At what share of V replaced by Hf does the mean nearest-neighbour distance of VSiGe (F222) reach 2.50 Å, within 0.01 Å? Calculations with PBEsol in VASP answer this. No setting other than 0, 25, 50, 75 and 100 % is open for a run.

The first calculation is done at 100 %. It gives 2.66 Å. The first run sat at the edge of the available settings. It came out too high. Settings on only one side are left to try. The run with 75 % gives 2.60 Å. A straight line through the last two runs reaches the target at about 33 %. The nearest available setting is 25 %. It gives 2.52 Å. Still short of the target, though the last step helped. The search goes on to 0 %. There the value is 2.50 Å. That is within the allowed distance from 2.50 Å. The search is complete.